The question for TiRu (CsCl type) is this: at which thickness of a film with (110) faces does its density of states near the Fermi level come to 0.658 states/eV per atom, within 0.004 states/eV per atom? Calculations with r2SCAN+rVV10 in VASP 6.6.1 will tell us. Before these calculations were made, the crystal structures had been relaxed with a different method, PBE. In answering this, we are restricted to the settings at which a run can be made, namely 6.5, 8.7, 10.9 and 13.1 Å.

Our first run is made at 13.1 Å and returns 0.577 states/eV per atom.
A value that is too low at an end of the range tells us which way to go, since settings exist on one side only. The next step is 8.7 Å, and this run gives 0.650 states/eV per atom.
The direction was right and the step too short, so we continue to 6.5 Å and find 0.659 states/eV per atom.
Since this is within the tolerance of the target, the search ends at this point.